# A target minimum direct gap among crystals that contain thallium

So here's the problem: of 13 crystals that contain thallium, which one has a minimum direct gap of 1.26 eV, to within 0.20 eV? We'll compute the minimum direct gap one candidate at a time, with HSE06@PBE in GPAW 26.7.0. One thing to keep in mind: the structures were relaxed beforehand with a different method, PBE.

Here's the mean atomic mass of each candidate, known before we start.

| candidate | structure | mean atomic mass (u) |
|---|---|---|
| CsTlClF2 | Imm2 | 82.15 |
| TlCl | zinc blende | 119.91 |
| TlAgTe | Pnma | 146.62 |
| Tl6SeO6 | R-3 | 107.79 |
| TlPt2S3 | P-3m1 | 115.12 |
| Cs4TlF5 | C2/m | 83.10 |
| ZnTl2I4 | P2_1 | 140.25 |
| AlTlSiO4 | P6_3 | 46.21 |
| CsTlAs2F12 | P-1 | 44.69 |
| GaTlTeS | Pm | 108.44 |
| Na3Tl2Ag3Se4 | Cm | 93.10 |
| CsTlF3 | Fm-3m | 78.86 |
| TlAu3S2 | C2/m | 143.23 |

Earlier results for crystals that contain thallium show that those with a higher mean atomic mass mostly have a smaller minimum direct gap. That gives us a way to choose the next candidate. We start with TlCl, and its minimum direct gap comes out at 4.20 eV. Too high. We go to a higher mean atomic mass and take TlAgTe, whose mean atomic mass is 146.62 u. That gives 1.21 eV. Since the result is within the tolerance of the target value, this is the crystal we wanted.